The target for Mn5FeSn2 (Amm2) is a strain normal to the plane of 2.0 %, within 0.2 %. The setting to find is the biaxial strain in the (010) plane, and PET-OMat-S calculations in UPET 0.3.1 are used for it. Keep in mind that runs are restricted to -2.4, -1.2, +1.2 and +2.4 %.

Run one is at +2.4 % and yields -1.3 %.

So far the result is too low. We know that a crystal that is stretched in a plane usually gets thinner across it. That points to +1.2 %, which gives -0.9 %.

That step went the right way but not far enough, so the next run is further on, at -1.2 %. It gives 1.0 %.

A linear estimate from the last two points puts the target near -2.5 %. We run the closest available setting, -2.4 %, and get 1.9 %.

That matches 2.0 % within the tolerance, so no more runs are needed.